# Reaching a chosen mean nearest-neighbour distance in In2BiSb (R3m) by adjusting biaxial strain in the (0001) plane

Our aim is to tune the biaxial strain in the (0001) plane until the mean nearest-neighbour distance of In2BiSb (R3m) equals 2.8584 Å within 0.0020 Å, with every step computed using PBE+D3(BJ) in CP2K. The settings available for the runs are limited to -1.6, -0.8, 0, +0.8 and +1.6 %.

We begin at 0 %, where the calculation yields 2.8674 Å. The result up to this point is too high. It is known that stretching a crystal usually moves its atoms apart, so the setting has to be shifted accordingly, and with -0.8 % the calculation gives 2.8596 Å. The result is close enough to the target value of 2.8584 Å to fall within the tolerance, and the search is complete after two runs.